This search asks which of 10 bismuth-doped crystals reaches a change in volume per atom of 3.640 %, within 0.100 %. We use PET-OMat-S in UPET and calculate one candidate at a time.

The table below lists the distance to the site's neighbours for each candidate, taken from earlier calculations.

<table>
<tr><th>candidate</th><th>crystal structure</th><th>defect</th><th>mean distance to neighbours (Å)</th></tr>
<tr><td>HfTi3O8</td><td>Immm</td><td>Bi-doped, cell of 36 atoms</td><td>2.227</td></tr>
<tr><td>ZnSnO3</td><td>R32</td><td>Bi-doped, cell of 40 atoms</td><td>2.352</td></tr>
<tr><td>WMo3N4</td><td>P-3m1</td><td>Bi-doped, cell of 32 atoms</td><td>2.444</td></tr>
<tr><td>MgSe</td><td>rock salt</td><td>Bi-doped, cell of 54 atoms</td><td>2.854</td></tr>
<tr><td>W2MoSi4Ge2</td><td>Imm2</td><td>Bi-doped, cell of 27 atoms</td><td>2.786</td></tr>
<tr><td>MgAgSb</td><td>P4/nmm</td><td>Bi-doped, cell of 24 atoms</td><td>3.110</td></tr>
<tr><td>MnTe2</td><td>Pa-3</td><td>Bi-doped, cell of 24 atoms</td><td>2.772</td></tr>
<tr><td>ZnS</td><td>zinc blende</td><td>Bi-doped, cell of 32 atoms</td><td>2.627</td></tr>
<tr><td>MgZn2Cd3Te6</td><td>P3m1</td><td>Bi-doped, cell of 36 atoms</td><td>2.818</td></tr>
<tr><td>Hg4TeSe3</td><td>P3m1</td><td>Bi-doped, cell of 32 atoms</td><td>2.986</td></tr>
</table>

For bismuth-doped crystals, earlier results show that the distance to the site's neighbours and the change in volume per atom mostly move in opposite directions, so that a larger distance to the site's neighbours goes with a smaller change in volume per atom. We used this trend to pick the next candidate.

The calculation for Bi-doped MgSe, the first candidate, gives 1.973 %. We need to bring the value up, so the next crystal should have a smaller distance to the site's neighbours. We pick Bi-doped WMo3N4 (2.444 Å) and get 3.796 %. That lies above the target, so we move to Bi-doped MnTe2, which has a larger distance to the site's neighbours of 2.772 Å. The calculation gives 2.406 %. That is too low. The next candidate should have a smaller distance to the site's neighbours, so we choose Bi-doped ZnS, with 2.627 Å, and obtain 3.615 %. This crystal fulfils the target of 3.640 %. It is the one we were looking for, found after four runs.